### Setting the volume per atom of Al3B3As2N4 (P3m1) by pressure

For Al3B3As2N4 (P3m1), which pressure gives a volume per atom of 12.1 Å³ within 0.1 Å³? Calculations with r2SCAN+D3(BJ) in VASP answer this. We can run at 0, 1.5, 3 and 4.5 GPa and at no other setting.

First run, at 0 GPa: 13.0 Å³. Current result: too high. From physics, pressure lowers the volume per atom. So the search moves to 1.5 GPa. Result: 12.5 Å³. A straight line through the last two runs reaches the target at about 2.7 GPa. The nearest available setting is 3 GPa. It gives 12.1 Å³. This is within the tolerance. The search ends after three runs.